The task: find the thickness of a film with (001) faces at which BaSe (rock salt) has an electron affinity of 2.42 eV, within 0.02 eV. We use WC in PySCF 2.15.1 for each run. The geometry of each crystal was relaxed earlier, using PBEsol. Keep the available settings in mind. They are 6.6, 9.9, 13.1 and 16.4 Å, and nothing in between.

First run: at 9.9 Å, we get 2.38 eV. That is too low. One run does not tell us which way to go, so we try a second setting, 16.4 Å. It gives 2.47 eV. The results at 9.9 Å and 16.4 Å fall on either side of the target. We try 13.1 Å, which lies between them, and get 2.42 eV. That falls within the tolerance. We are done after three runs.